This report covers a search for the share of Cd replaced by Zn that gives Cd2SnO4 (Pbam) a formation energy of -1.5172 eV/atom within 0.0080 eV/atom, based on MACE-MPA-0 calculations in MACE. The available settings are limited to 0, 25, 50, 75 and 100 %, and no runs are possible in between.

The initial calculation is made at 0 % and returns -1.4781 eV/atom. Setting 50 % was chosen next. The first run, at the end of the available range, had given a value above the target, which leaves only settings on one side. The run with 50 % gives -1.5185 eV/atom. The search ends here, since the result is close enough to the target. Total: two runs. An interpolation between the runs places exactly -1.5172 eV/atom at about 48.4 %.